Task: find the strain along [11-20] under uniaxial stress at which AlNi2 (P-3m1) has a density of 7.119 g/cm³, within 0.003 g/cm³. The runs use r2SCAN in VASP. The choice of setting is limited to 0, +1.5, +3 and +4.5 %.

The calculation at 0 % comes first. It gives 7.129 g/cm³.
So far the value is too high. Since stretching a crystal usually lowers its density, we move to +3 %. The result is 7.093 g/cm³.
A straight line through the last two runs reaches the target at about +0.8 %. The nearest available setting is +1.5 %. It gives 7.121 g/cm³.
This meets the target 7.119 g/cm³. No further runs are needed.

The table below lists all runs in the order in which they were made.

| strain (%) | density (g/cm³) |
|---|---|
| 0 | 7.129 |
| 3 | 7.093 |
| 1.5 | 7.121 |